Which of the 11 crystals of space group Cmmm that contain oxygen has a shear modulus of 63.94 GPa, to within 2.00 GPa? The shear modulus is calculated for one candidate at a time with SevenNet-0 in SevenNet 0.13.0.

For reference, the table below lists the volume per atom of every candidate, taken from earlier calculations.

| candidate | volume per atom (Å³) |
|---|---|
| ZrGeO4 | 11.50 |
| NbSb2O7F | 12.62 |
| HfGeO4 | 11.20 |
| TiNb3O8 | 11.90 |
| Cr2MoO9 | 13.90 |
| HfSnO4 | 12.65 |
| PtRhO4 | 11.13 |
| TiSiO4 | 9.32 |
| TiGeO4 | 10.25 |
| NaLiTa2O6 | 11.94 |
| HfNbO4 | 12.59 |

The search draws on a trend seen in earlier results for crystals of space group Cmmm that contain oxygen, where a larger volume per atom mostly comes with a lower shear modulus.

The search starts with NaLiTa2O6. Its shear modulus comes out at 98.07 GPa. As the value exceeds the target, a crystal with a larger volume per atom is chosen next. This is HfSnO4, at 12.65 Å³, and the result is 85.13 GPa. From the last two results, a linear estimate places the target at about 13.81 Å³ in volume per atom. Among those left, Cr2MoO9 is nearest, with 13.90 Å³, and returns 63.37 GPa. This is the crystal the search was looking for, so it ends here.